At which share of S replaced by Se does Cu2ZnSnS4 (I-4) have a lattice parameter a of 5.3727 Å? A deviation of up to 0.0100 Å is accepted. The search uses PBEsol calculations run in VASP. Calculations can be performed at 0, 25, 50, 75 and 100 % and at no other setting.

A first run at 100 % gives 5.6643 Å. Step one took the extreme setting. The value came out too high. This leaves settings on a single side. 75 % is chosen next. The result is 5.5905 Å. By a straight line through the last two points, the target lies near 1 %. 0 % is the nearest setting available. It yields 5.3761 Å. The target of 5.3727 Å is met within the tolerance. The search stops here.

The table that follows records each run of the procedure above in its order of execution.

```
share replaced (%)   a (Å)
100                 5.6643
75                  5.5905
0                   5.3761
```